**Finding a crystal with a given volume per atom among crystals that contain carbon**

Among 15 crystals that contain carbon, the task is to identify a crystal whose volume per atom equals 11.2 Å³ within 0.4 Å³. Each candidate in turn is calculated with rev-vdW-DF2 in Quantum ESPRESSO. The table below lists the candidates together with their mean atomic mass, which is already known.

```
candidate    structure  mean atomic mass (u)
Si4GeSn2C5        P3m1                  40.2
GePb4C3           P3m1                 117.2
SnC              P-6m2                  65.4
Si3GePb2C4         R3m                  61.9
BeGeTeC            R3m                  55.3
Sc4GeC2            R3m                  39.5
TiPbCO            P3m1                  70.8
Zr2Si4Ge3C3       P3m1                  45.7
PtSiSnC           P3m1                  88.5
Zr3Ge2Pb3C4       P3m1                  90.7
GePbCO            P3m1                  77.0
Si4GeC3         P6_3mc                  27.6
GeC           P6_3/mmc                  42.3
GePb2C            P3m1                 124.8
TiSiC2           P-6m2                  25.0
```

The choice was guided by a trend seen in earlier results for crystals that contain carbon, namely that a higher mean atomic mass mostly comes with a larger volume per atom.

For Si3GePb2C4, the first candidate, the volume per atom is 15.4 Å³. This is too high, so a crystal with a lower mean atomic mass is tried next: Si4GeC3, whose mean atomic mass is 27.6 u. It gives 13.1 Å³. Since the result lies above the target, the next candidate should have a lower mean atomic mass. This is TiSiC2, with 25.0 u, and its calculation gives 11.4 Å³. This crystal is therefore the one that was sought, found after three runs.